The question here is which share of In replaced by Ga gives ScIn3O6 (R3) a band gap of 3.17 eV, within 0.05 eV. It is answered by a series of WC calculations in GPAW. Calculations are available only at the settings 0, 33.3, 66.7 and 100 %.

The search begins at 33.3 %, where the result is 2.33 eV. The value is below the target, and one result alone does not indicate the direction to go. A second run at 0 % gives 2.15 eV.

Since the previous step led away from the target, the next setting, 66.7 %, lies on the opposite side. The result is 2.70 eV. The last run came closer but fell short, so the setting is moved further, to 100 %. This gives 3.17 eV. That result is within the tolerance, and the search is complete after four runs.